Aim of these runs: find the pressure at which the change in volume per atom of Pt (fcc) comes to −0.88 % within 0.10 %. Method: PBE, program: Quantum ESPRESSO. My calculations are restricted to 1.5, 3, 4.5 and 6 GPa, so the answer has to come from those runs.

Starting point: 1.5 GPa, giving −0.59 %. The first run already sat at an end of the available settings and gave a value that is too high. Only one direction is left to try. I took 4.5 GPa, which gives −1.70 %. The results at 1.5 GPa and 4.5 GPa bracket the target. I try 3 GPa, in between, and get −1.16 %. Search finished with no setting inside the tolerance. 1.5 GPa and 3 GPa sit next to each other and their results enclose −0.88 %. The better of the two is 3 GPa, giving −1.16 %. A straight line through both results crosses −0.88 % at about 2.3 GPa.